We search 9 crystals that contain arsenic for an effective electron mass of 0.340 mₑ within 0.010 mₑ, calculating each candidate separately with PBE+D3 in SIESTA. We take the crystal structures from relaxations carried out with PBEsol. The table below shows the band gap of each candidate, as found in earlier calculations.

```
candidate	band gap (eV)
GaAs (wurtzite)	0.6
GaBSbAs (R3m)	0.8
Al3In2As2P3 (Cm)	1.1
Ba2CaAs2 (Cmc2_1)	1.0
Ga6SbAs2P3 (Cm)	0.3
Al2In3As5 (Imm2)	0.5
Al3In2As4P (Imm2)	1.0
Ga3SbAsP (Cm)	0.3
Ga3SbAsP (Imm2)	0.4
```

Among crystals that contain arsenic, a larger band gap mostly goes with a larger effective electron mass, according to earlier results. The search uses this to pick candidates.

1. First, we calculate Ga3SbAsP (Imm2) and obtain 0.045 mₑ.
2. The result falls short of the target. We pick Al3In2As2P3, with a larger band gap of 1.1 eV, and obtain 0.339 mₑ.

With this result inside the tolerance, the search is complete.